For HfO2 (P2_1/c), the question is which share of Hf replaced by W gives a density of 10.298 g/cm³, within 0.080 g/cm³. Calculations with PBE, run in VASP, are used to answer it. For this question, results exist at 0, 25, 50, 75 and 100 % only.

Run one is made at 50 %. It gives 10.589 g/cm³. The value is above the target. One run alone does not show the direction, so we try 75 % next and obtain 11.013 g/cm³. A linear estimate from the last two results puts the target near 33 %. We run the closest available setting, 25 %, and obtain 10.266 g/cm³. This is within the tolerance, so the search ends here.